**The pressure at which Mg3Sb2 (P-3m1) reaches a chosen elastic constant C33**

Problem: find the pressure for which the elastic constant C33 of Mg3Sb2 (P-3m1) is 77.3 GPa, within 0.8 GPa. Method: calculations with PET-OMAD-S, carried out in UPET 0.3.1. Only the settings 0, 1, 2 and 3 GPa are available for the runs, so the answer has to be one of these.

The first run, at 0 GPa, gives 75.0 GPa. Next comes 1 GPa, which gives 77.3 GPa. It is chosen because the first run, made at the extreme setting, gave a value that was too low, so only settings on the opposite side are left to try. No more runs are needed, since this result is within the tolerance of the target.